The task here is to find the thickness of a film with (11-20) faces that brings the electron affinity of Al2SbAs (R3m) to 5.20 eV, with a tolerance of 0.03 eV. The answer comes from calculations with LDA using Quantum ESPRESSO 7.5. Calculations are available only at the following settings: 6.2, 10.4, 14.6 and 18.7 Å.

We start at 18.7 Å and obtain 4.55 eV. Since the first run already sat at one end of the range of settings and its value was too low, the remaining candidates all lie on one side of it. Of these, 10.4 Å comes next, and it gives 4.71 eV. The last step went the right way but not far enough, so the next run is at 6.2 Å, further on. It gives 5.22 eV. The search therefore ends after three runs, since the result is within the tolerance.

For reference, the runs described above are collected in the following table, in the order they were carried out.

| thickness (Å) | electron affinity (eV) |
|---|---|
| 18.7 | 4.55 |
| 10.4 | 4.71 |
| 6.2 | 5.22 |